## Strain along [100] under uniaxial stress and the uniaxial stress of AlGaPN (Pmm2)

We search for the strain along [100] under uniaxial stress that brings the uniaxial stress of AlGaPN (Pmm2) to 1.71 GPa within 0.20 GPa, using PBE in VASP. The available runs cover -1, -0.5, +0.5 and +1 % and no settings in between.

The search begins at +0.5 %, which gives 0.93 GPa. The current result is too low, and more stretching needs more tensile stress. The search therefore tries +1 % next and obtains 1.83 GPa. This lies within the tolerance around the target of 1.71 GPa, so the search stops after two runs. Exactly 1.71 GPa falls at approximately +0.933 % when we interpolate between runs.